# Finding the biaxial strain in the (0001) plane that gives NbVS4 (P-6m2) its wanted density

The task: find the biaxial strain in the (0001) plane that gives NbVS4 (P-6m2) a density of 4.26 g/cm³, within 0.01 g/cm³. We use PBE+D3(BJ) in VASP. Only the settings 0, +0.75, +1.5 and +2.25 % are available for a run, and the search stays within them.

Starting at 0 %, we find 4.42 g/cm³. The current result is too high. Since stretching a crystal usually lowers its density, the next run moves to +0.75 %, which gives 4.37 g/cm³. A straight line through the last two runs reaches the target at about +2.40 %. The nearest available setting is +2.25 %, and it gives 4.26 g/cm³. The search ends here, since the result matches 4.26 g/cm³ within the tolerance.